# Finding the share of O replaced by N that gives ThHf2O6 (P-31m) a chosen gap between filled and empty levels

At which share of O replaced by N does the gap between filled and empty levels of ThHf2O6 (P-31m) reach 1.631 eV, within 0.050 eV? r2SCAN calculations in the unnamed plane-wave code answer this. The set of possible settings consists of 0, 2.78, 5.56 and 16.67 % and nothing in between.

At 2.78 %, the first calculation yields 1.718 eV. That is too high, and one run does not show which way to go, so we try 5.56 %. It gives 1.601 eV.

This matches the target 1.631 eV within the tolerance, so no further run is needed. The search uses two runs. Between the runs, an interpolation places the exact value of 1.631 eV near 4.85 %.